Goal: find the biaxial strain in the (110) plane at which the density of LaIrSi3 (I4mm) reaches 7.84 g/cm³, within 0.01 g/cm³. We run PBEsol calculations in the unnamed plane-wave code. The setup allows runs at -2.25, -1.5, -0.75 and 0 % and at no other settings.

We start at 0 % and get 7.76 g/cm³. The value so far is too low. Since stretching a crystal usually lowers its density, the next run moves to -0.75 %, which gives 7.83 g/cm³. This meets the target of 7.84 g/cm³, so no further runs are needed.